Calculations with PET-OMat-S in UPET are used to find, among 12 crystals of four elements, one with an isotopically pure lattice thermal conductivity at 300 K of 111.19 W/(m K) within 3.00 W/(m K). Each calculation treats a single candidate. The following table lists the candidates together with their transverse speed of sound, taken from earlier calculations.

| candidate | transverse speed of sound (km/s) |
|---|---|
| NaLi2LaSb2 (P-3m1) | 2.52 |
| GaCuHg2S4 (I-4) | 1.99 |
| YScAlN3 (P3m1) | 4.66 |
| AlGa2Sb2As (Imm2) | 2.55 |
| AlGa2SbAs2 (P3m1) | 2.67 |
| GaBPN (P3m1) | 5.12 |
| Cd5TeSeS3 (R3m) | 1.76 |
| AlGaBAs3 (P3m1) | 3.18 |
| Hg2GeSnAs4 (I-4) | 1.82 |
| ScAlGa2N4 (P-42m) | 4.09 |
| AlGa2BN4 (P-42m) | 5.33 |
| MgZn2SeS2 (I-4m2) | 2.65 |

The selection relies on a trend found earlier for crystals of four elements: a higher transverse speed of sound mostly accompanies a higher isotopically pure lattice thermal conductivity at 300 K. The first calculation, for Hg2GeSnAs4, yields an isotopically pure lattice thermal conductivity at 300 K of 1.02 W/(m K). The value lies below the target. Choosing a higher transverse speed of sound, the next candidate is GaBPN at 5.12 km/s, giving 110.72 W/(m K). This is the crystal that was looked for, and the search stops here.